Among 10 crystals that contain oxygen, the search looks for one whose minimum direct gap comes to 1.0 eV, give or take 0.1 eV, calculating candidates one by one with PBEsol in VASP.

The mean atomic mass of all candidates is already available and is shown below.

```json
[
  {"candidate": "Ca3HfSnO7 (I4mm)", "mean atomic mass (u)": 44.12},
  {"candidate": "MgZr2ZnO6 (Cm)", "mean atomic mass (u)": 36.81},
  {"candidate": "PbTiO3 (cubic perovskite)", "mean atomic mass (u)": 60.61},
  {"candidate": "WSnO4 (Pnna)", "mean atomic mass (u)": 61.09},
  {"candidate": "AlIn3O6 (Pm)", "mean atomic mass (u)": 46.74},
  {"candidate": "TaNb2VO10 (Amm2)", "mean atomic mass (u)": 41.26},
  {"candidate": "TaAlO4 (Cmmm)", "mean atomic mass (u)": 45.32},
  {"candidate": "Mg2ZnCdO4 (P4/mmm)", "mean atomic mass (u)": 36.30},
  {"candidate": "K2TaNbO6 (C2)", "mean atomic mass (u)": 44.80},
  {"candidate": "Ca2H3NO6 (P-62m)", "mean atomic mass (u)": 16.10}
]
```

Earlier results for crystals that contain oxygen offer a useful guide: among them, a higher mean atomic mass mostly goes with a smaller minimum direct gap. That pattern shapes the choice of which candidate to try. To start with, Ca2H3NO6 is calculated and gives 3.3 eV. That is too high, so the next candidate should have a higher mean atomic mass: Ca3HfSnO7, with 44.12 u. It gives 3.5 eV. The result for Ca3HfSnO7 does not follow the rule of thumb and ends up further from the target. Clearly the mean atomic mass is not everything, and the search proceeds. Being too high, the result points towards a higher mean atomic mass, so WSnO4 is tried next. Its mean atomic mass is 61.09 u, and it yields 1.0 eV. That falls inside the tolerance, so this is the crystal the search set out to find.